Aim: find the pressure at which Sc2InN3 (P-3m1) has a volume per atom of 12.07 Å³, within 0.01 Å³. Method: revPBE, run in SIESTA 5.4.2. Calculations are limited to 0, 1.5, 3 and 4.5 GPa.

Starting at 0 GPa, the value comes out at 12.27 Å³.

The value so far is too high. Since pressure lowers the volume per atom, the next setting is 3 GPa, on the side this points to. It gives 12.07 Å³.

The result is within the tolerance. The search is complete after two runs.